Target: a mean nearest-neighbour distance of 2.1339 Å for MgO (rock salt), to within 0.0010 Å, by varying the share of Mg replaced by Zn. Calculations were done with PET-OMAD-S in UPET. The settings open to us are limited to 0, 25, 50, 75 and 100 %.

The first run, at 50 %, gives 2.1163 Å. This falls short of the target. To find the direction, a second run at 75 % was needed, and it gives 2.1276 Å.

The last two points, joined by a straight line, meet the target at about 89 %. We used 100 %, the nearest setting, which gives 2.1337 Å. Close enough to 2.1339 Å, so the search is complete.